This section finds the share of Te replaced by S that gives WTe2 (single layer) a lattice parameter a of 3.2419 Å, within 0.0200 Å. All runs used PET-OMat-S as implemented in UPET 0.3.1. Only 0, 33.3, 66.7, 83.3 and 100 % are available as settings for the runs.

A first calculation at 0 % yields 3.5581 Å.

The result of the first run was too high. That run used a setting at the end of the range, so only one side was left to search. With 66.7 %, the value was 3.2801 Å.

The linear estimate is 76 %. The nearest setting we can use is 83.3 %. It gives 3.2335 Å.

The result is close enough to 3.2419 Å, so no further runs were needed.